A series of PBE+D3(BJ) calculations with VASP was used to identify the pressure at which the density of MoPI (P-6m2) comes to 7.1 g/cm³, within 0.1 g/cm³. Calculations are available only at the following settings: 0, 1.5, 3 and 6 GPa.

An initial calculation at 1.5 GPa yields 7.3 g/cm³. Because pressure raises the density, a value that is too high indicates on which side the target lies. The next run was therefore made at 0 GPa and yielded 7.1 g/cm³. This lies within the tolerance of the target value, and the search therefore stops here.